I need the strain along [001] under uniaxial stress at which Al4As3P (P-43m) has a uniaxial stress of 1.15 GPa, with a tolerance of 0.10 GPa. To find it I ran GFN1-xTB calculations in tblite at several settings. My runs are limited to -2, -1, +1 and +2 %.

A first calculation at -1 % yields -0.52 GPa. Status: the value is too low. From physics, more stretching needs more tensile stress. I therefore ran +1 % next, which returned 0.55 GPa. A linear estimate from the last two points puts the target near +2.1 %. I ran the closest setting, +2 %, and got 1.15 GPa. That is within tolerance, so I stopped there.

Below is a summary of each run mentioned so far, kept in the order they were made.

```json
[
  {"strain (%)": -1, "uniaxial stress (GPa)": -0.52},
  {"strain (%)": 1, "uniaxial stress (GPa)": 0.55},
  {"strain (%)": 2, "uniaxial stress (GPa)": 1.15}
]
```